**The band gap of crystals that contain phosphorus compared with a target value**

We look for a crystal with a band gap of 1.69 eV, allowing 0.07 eV, among 12 crystals that contain phosphorus. One candidate at a time is calculated with r2SCAN in GPAW. All structures were first relaxed with PBEsol. Only then were the listed properties calculated, with a different method. Each candidate's mean atomic mass is known from the start and appears in the following table.

\begin{tabular}{lr}
\hline
candidate & mean atomic mass (u) \\
\hline
Ga3SbAsP (P3m1) & 72.8 \\
Al2Ga4AsP5 (Cm) & 46.9 \\
Ga4InAsP4 (I-4) & 59.3 \\
GaP (rock salt) & 50.3 \\
TaNbAsP (Imm2) & 94.9 \\
AlGa2As2P (P3m1) & 57.9 \\
SnP (rock salt) & 74.8 \\
Al2AsP (R3m) & 40.0 \\
TiPN3 (Amm2) & 24.2 \\
In6As4PN (Pmm2) & 86.1 \\
Ga3AsP2 (P-4m2) & 57.7 \\
Ga2AsP (R3m) & 61.3 \\
\hline
\end{tabular}

Within crystals that contain phosphorus, the band gap has mostly been smaller where the mean atomic mass is higher, according to earlier results. This rule, limited to crystals that contain phosphorus, steers the choice of candidates. The first calculation, for TaNbAsP, gives a band gap of 0.00 eV. Because this is too low, we try Ga3AsP2, which has a lower mean atomic mass (57.7 u), and obtain 1.65 eV. With this result the search is complete, and this is the crystal that was looked for.